The biaxial strain in the (0001) plane at which the density of IrMo (R-3m) reaches 15.35 g/cm³, within 0.05 g/cm³, is sought by calculations with PBEsol in the unnamed code. The available settings are limited to 0, +1.5, +3 and +4.5 %.

The initial calculation is performed at 0 % and yields 16.39 g/cm³. Because stretching a crystal usually lowers its density, and the value so far is too high, the search was moved to +3 %. A value of 15.71 g/cm³ was found.

A linear estimate from the last two runs places the target at about +4.6 %. The run is made at +4.5 %, the nearest available setting, and gives 15.37 g/cm³. The tolerance is met, and the search is concluded after three runs.